Searching films with (101) faces for a wanted work function

Take 10 films with (101) faces. We look for a work function of 4.308 eV, with a tolerance of 0.030 eV. We calculate one crystal after another with PBEsol in GPAW 26.7.0. We start from what earlier calculations give us. That is the mean nearest-neighbour distance of every candidate, listed below.

| candidate | crystal structure | film | mean nearest-neighbour distance (Å) |
|---|---|---|---|
| Zr2Ni(101) | I4/mcm | 10.0 Å | 2.61 |
| Hf4NiP(101) | P4/mcc | 6.0 Å | 2.61 |
| InTe(101) | I4/mcm | 10.8 Å | 2.88 |
| BaCu2As2(101) | – | 8 Å, As at the surface | 2.55 |
| LaRu2P2(101) | I4/mmm | 3.8 Å | 2.42 |
| LaMn2Ge2(101) | I4/mmm | 3.8 Å | 2.53 |
| Re2Si(101) | I4/mmm | 11.1 Å | 2.51 |
| KFe2As2(101) | I4/mmm | 3.6 Å | 2.51 |
| MnSn2(101) | I4/mcm | 6.2 Å | 2.66 |
| BaMn2Sb2(101) | I4/mmm | 4.2 Å | 2.75 |

Earlier results give us a hint for films with (101) faces. Those with a larger mean nearest-neighbour distance mostly have a smaller work function. We let this guide the choice.

1. We calculate KFe2As2(101) first and get 4.344 eV.
2. Too high. We move to LaMn2Ge2(101), whose mean nearest-neighbour distance is larger at 2.53 Å. That gives 4.587 eV.
3. The rule of thumb fails for LaMn2Ge2(101). Its result is further from the target. The mean nearest-neighbour distance is only part of the picture. Since the value lies above the target, MnSn2(101) is chosen next for its larger mean nearest-neighbour distance of 2.66 Å. It yields 4.303 eV.

This meets 4.308 eV within the tolerance. So the search has found its crystal.